# In search of the right pressure: the change in volume per atom of Ge2SnTe3 (I4/mmm)

The aim here is to find the pressure at which Ge2SnTe3 (I4/mmm) attains a change in volume per atom of -2.5 %, to within 0.3 %. The answer comes from calculations with PBEsol, run in the unnamed plane-wave code. Calculations are available only at the following settings: 1.5, 3, 4.5 and 6 GPa.

The first run, at 6 GPa, gives -9.2 %. Since the first run already used an extreme setting and its result came out too low, there was no choice about the direction of the next step. That step was 4.5 GPa, with a result of -7.4 %.

A straight line through the last two runs reaches the target at about 0.4 GPa. The nearest available setting is 1.5 GPa, which gives -2.7 %. With this result inside the tolerance, the search is complete after three runs.